### The mean nearest-neighbour distance of HfWTe2S2 (P-6m2) as a function of the biaxial strain in the (0001) plane

In this section I look for the biaxial strain in the (0001) plane that brings the mean nearest-neighbour distance of HfWTe2S2 (P-6m2) to 2.6469 Å, within 0.0010 Å, with calculations done in Quantum ESPRESSO 7.5 at the rev-vdW-DF2 level. Only the settings -3, -2, -1 and 0 % were available for the runs.

The search begins at 0 %, where the result is 2.6547 Å. It is known that stretching a crystal usually moves its atoms apart. As the current value was too high, this pointed towards -2 %, and that run returned 2.6406 Å. Drawing a straight line through the last two results, the target would be reached at about -1.1 %. The closest setting available is -1 %, and it gives 2.6473 Å. This value is sufficiently close to the target, and so no further runs were needed.

For reference, every run from this search is collected in the following table, in the order they were made.

| strain (%) | mean nearest-neighbour distance (Å) |
|---|---|
| 0 | 2.6547 |
| -2 | 2.6406 |
| -1 | 2.6473 |